To find the strain along [001] under uniaxial stress at which the band gap of BaHf2PbO6 (Pmm2) comes to 3.57 eV (within 0.01 eV), I did a series of PBEsol calculations with VASP. The setup allows runs at 0, +0.8, +1.6 and +2.4 %, but not at any other setting.

The run at 0 % came first, with 3.51 eV.

After the first result came back too low at an end of the range, the search could only go one way. +1.6 % was next in line and returned 3.57 eV.

With 3.57 eV at +1.6 %, the target of 3.57 eV is reached, in two runs altogether.